For WSe2 (P6_3/mmc), the biaxial strain in the (0001) plane is sought at which the mean nearest-neighbour distance comes to 2.5459 Å, with a tolerance of 0.0010 Å. Each run uses PBE+D3(BJ) as implemented in GPAW. The available runs are restricted to the settings 0, +1, +2 and +3 %.

At 0 %, the first run yields 2.5338 Å. As the current value is too low and stretching a crystal usually moves its atoms apart, the search moves to +2 %. The result there is 2.5463 Å. This lies within the tolerance, and the search is complete after two runs. An interpolation between the runs gives about +1.94 % for exactly 2.5459 Å.